Among 15 crystals of space group I-4m2, we search for one with a mean nearest-neighbour distance of 2.43 Å, within 0.04 Å, calculating each candidate in turn with r2SCAN+rVV10 in the unnamed code.

We already know the mean atomic mass for all candidates. Here are the values.

```
candidate    mean atomic mass (u)
GeSn2                       103.3
SrCu4PbO4                    61.3
SrTaNiAs2                    95.4
Ga3As2P                      65.0
Y5Sc3In4N12                  50.3
SrTiNiAs2                    68.8
Si2Ge                        42.9
MgZn4O5                      36.6
InAu2Pd                     153.8
GeBi2Te2S2                  115.7
MgZn4S5                      44.6
InAgAu2                     154.2
Si2Pb3C                     115.0
Ga2In3P5                     63.9
Si5C                         25.4
```

In earlier results for crystals of space group I-4m2, candidates whose mean atomic mass is higher mostly have a mean nearest-neighbour distance that is larger. This guides which one the search tries. The first candidate is Si5C, and its mean nearest-neighbour distance comes out at 2.16 Å. Since the value lies below the target, we choose Ga2In3P5 for its higher mean atomic mass, 63.9 u. Its result is 2.44 Å. This is the crystal the search is after, found after two runs.